Our target is a minimum direct gap of 2.28 eV for MgGeN2 (Pna2_1), within 0.01 eV. We vary the thickness of a film with (010) faces and calculate each setting with PBEsol in Quantum ESPRESSO. We restrict the search to 6.6, 10, 13.3 and 16.6 Å, since the setup allows runs at these settings only.

At 13.3 Å, the first calculation yields 2.24 eV.

We are below the target, but one result cannot show the direction. A second run at 10 Å gives 2.18 eV.

The direction is wrong, so the next run is at 16.6 Å, on the opposite side. It yields 2.28 eV.

This is within the tolerance, so the search ends.